The task is to find, among 12 crystals that contain scandium, a crystal with an effective electron mass of 0.38 mₑ, within 0.06 mₑ. Each candidate is calculated in turn with PBEsol in GPAW.

Earlier work has given us the minimum direct gap for all candidates, shown in the following table.

\begin{tabular}{lrr}
\hline
candidate & structure & minimum direct gap (eV) \\
\hline
ScTaO4 & I4\_1md & 3.50 \\
YScB2S6 & R-3 & 1.95 \\
ScInB2O6 & R-3 & 4.41 \\
Sc2TaNbO8 & P2 & 3.68 \\
ScTaO4 & P2\_1/c & 2.61 \\
LuScSi2O7 & C2 & 4.81 \\
Sc4InN5 & C2/m & 1.30 \\
LaLuYScO6 & R3 & 3.91 \\
Sc2HfGeO7 & Cm & 4.51 \\
KScZr2O6 & Amm2 & 3.76 \\
Lu2ScAlO6 & I4/m & 3.62 \\
LiLu4ScS8 & F-43m & 1.86 \\
\hline
\end{tabular}

Earlier results for crystals that contain scandium show that those with a larger minimum direct gap mostly have a larger effective electron mass. We use this to guide the choice. The search begins with Sc2HfGeO7, which gives 1.51 mₑ. Too high. We move to YScB2S6, whose minimum direct gap is smaller at 1.95 eV, and get 0.89 mₑ. We need to come down, so we try a smaller minimum direct gap: Sc4InN5 at 1.30 eV, which gives 0.41 mₑ. That matches the target of 0.38 mₑ, so this is the crystal we were looking for, found after three runs.